## Finding the share of O replaced by N at which PbTiO3 (P4mm) reaches a target lattice parameter a

Question: at which share of O replaced by N does the lattice parameter a of PbTiO3 (P4mm) reach 3.8298 Å, within 0.0020 Å? Calculations with PBE in Quantum ESPRESSO 7.5 answer it. Runs are possible only at 0, 5.56, 8.33 and 16.67 %.

At 0 %, the first result is 3.8404 Å.

The first run sits at an end of the available range, and its value is too high. This leaves settings on one side only. The next run uses 8.33 % and gives 3.8237 Å.

A linear estimate places the target at about 5.3 %. Since 5.56 % is the nearest available setting, the next run uses it and gives 3.8296 Å.

The value falls within the tolerance. No further run is needed.